## Selection among crystals of space group Cm by effective electron mass

Which of 8 crystals of space group Cm has an effective electron mass of 0.24 mₑ within 0.01 mₑ? Candidates are calculated one at a time with AM05 in SIESTA. Candidate band gaps from earlier calculations are tabulated below.

| candidate | band gap (eV) |
|---|---|
| ScAlGa3InN6 | 1.7 |
| MgCd4HgSe6 | 0.7 |
| MgZn4HgO6 | 0.3 |
| Mg2TiSiO6 | 3.6 |
| Sc2AlGa3N6 | 2.4 |
| AlGa2As3 | 0.7 |
| Cd3TeSeS | 0.6 |
| AlGa2N3 | 2.6 |

Earlier results for crystals of space group Cm show that a larger band gap mostly goes with a larger effective electron mass. This guides the choice among crystals of space group Cm.

ScAlGa3InN6 is calculated first. Its effective electron mass is 0.20 mₑ.

To raise the value, a crystal with a larger band gap is taken: Sc2AlGa3N6, at 2.4 eV. Its result is 0.24 mₑ.

This crystal is the one sought. The search is complete.